### Determination of the share of Ta replaced by V at which TaN (WC type) attains a specified volume per atom

Calculations with r2SCAN, carried out in the unnamed code, were used to determine the share of Ta replaced by V at which the volume per atom of TaN (WC type) equals 8.84 Å³ within 0.20 Å³. Calculations are available only at the following settings: 0, 33.3, 66.7 and 100 %.

The run at 66.7 %, the first of the series, gives 9.33 Å³.

Being too high, the result calls for a second run. With no direction known from one run, 100 % is chosen, giving 8.48 Å³. The search ends without a match. Settings 66.7 % and 100 % are neighbours, and their results bracket 8.84 Å³, yet both fall outside the tolerance. Linear interpolation places the target at roughly 86 %. The nearest result is that of 100 %, namely 8.48 Å³.